Question: which of 9 crystals that contain antimony reaches an effective electron mass of 0.410 mₑ, within 0.020 mₑ? I answer it one calculation at a time, with revTPSS in VASP. From previous calculations, the candidates have the following minimum direct gaps:

```
candidate         minimum direct gap (eV)
Al2Ga2InSb5 (Cm)                      0.6
Tl3SbBr6 (Fm-3m)                      1.0
BSbO4 (P6_422)                        2.3
GaAlSb2 (R3m)                         0.6
Sr2NbSbO6 (I4/m)                      0.9
InAlSb2 (P-4m2)                       0.7
Al3Sb2As (P3m1)                       0.6
Li2TaSbO6 (R-3)                       3.5
Sr3SbAs (Pm-3m)                       0.3
```

For crystals that contain antimony, I know from earlier results that the effective electron mass is mostly larger when the minimum direct gap is larger. I pick candidates accordingly. I begin with Sr3SbAs and get an effective electron mass of 0.046 mₑ. That is below the target. Next is BSbO4, with a larger minimum direct gap of 2.3 eV. Result: 0.406 mₑ. This crystal meets the target. Done after two runs.